### The transverse speed of sound of crystals that contain tin: a search for a wanted value

Here we search 15 crystals that contain tin for a transverse speed of sound of 3.337 km/s, allowing 0.060 km/s. The calculations use MACE-MPA-0 in MACE and treat one candidate at a time. Earlier calculations provide the mean nearest-neighbour distance of every candidate, which we collect here.

```
candidate   structure  mean nearest-neighbour distance (Å)
SnSbPS6            R3                                2.354
In2Au2Sn        P-3m1                                2.861
Ni2PdSn4           P1                                2.656
Si2Ge2SnPb         Cm                                2.493
SiGeSn2            Pm                                2.547
La2SnPbO6         R-3                                2.212
MgSn3Se4        Pm-3m                                2.970
Mn3Cu3Sn2        Amm2                                2.642
Sr2HfSnO6        C2/m                                2.169
Sn4TeSeS2        C2/m                                2.987
GaSnBO4          Pnma                                1.661
Si7Ge8Sn           Cm                                2.423
La4Sn2Pb        I-42d                                3.275
Ge9Sn             R3m                                2.490
GeSn3O8          Cmmm                                1.992
```

Among crystals that contain tin, a larger mean nearest-neighbour distance has mostly gone together with a lower transverse speed of sound in earlier results. This helps us decide which candidate to try next.

The first candidate is GeSn3O8, and its transverse speed of sound comes out as 3.792 km/s.

That lies above the target, so we look for a larger mean nearest-neighbour distance. The choice is La2SnPbO6, whose mean nearest-neighbour distance is 2.212 Å, and the result is 2.332 km/s.

A linear estimate gives a mean nearest-neighbour distance of about 2.061 Å. Among the remaining candidates, Sr2HfSnO6 comes closest at 2.169 Å. It gives 3.437 km/s.

At this point the search has found no crystal that fits. The wanted mean nearest-neighbour distance should lie between 2.169 Å and 2.212 Å, as the results and the guiding rule indicate, and no candidate left to try lies in that range. Across three runs, the closest value was 3.437 km/s, for Sr2HfSnO6.